**Selection from crystals that contain barium by Debye temperature**

Among 15 crystals that contain barium, a crystal with a Debye temperature of 226.9 K, within 8.0 K, is sought. Each candidate is calculated in turn with PET-OMAD-S using UPET 0.3.1. The volume per atom of each candidate is known from earlier calculations and is listed below.

```
candidate	structure	volume per atom (Å³)
BaPt2	cubic Laves	20.6
BaCd2Sb2	P-3m1	31.4
BaMgAgGe2	I-4m2	22.9
BaIn2	P4/nmm	33.2
BaSr3Li4P4	C2/m	22.4
BaAgSF	P4/nmm	20.3
BaSi2	P6/mmm	24.4
Ba5Br8Cl2	P4/n	34.1
BaSrMo2O8	I-4	15.4
BaSr2Al3Ge3H3	R3	19.4
Ba3Zr2Te3S4	I4mm	30.8
BaHfInGe2	Cmmm	24.3
BaAgTeF	P4/nmm	24.0
Ba2NCl	R-3m	27.0
BaS3	P-42_1m	23.8
```

As a guide, earlier data on crystals that contain barium show that the Debye temperature is mostly lower for those whose volume per atom is larger. Candidate 1 is Ba5Br8Cl2, and the result is 155.1 K. Since the value falls short of the target, a crystal with a smaller volume per atom is chosen next. This is Ba2NCl, at 27.0 Å³, which gives 210.8 K. A straight line through the last two results puts the target at a volume per atom of about 24.9 Å³. Of the remaining candidates, BaSi2 comes nearest (24.4 Å³) and gives 223.4 K. This lies inside the tolerance, which identifies this crystal as the one sought.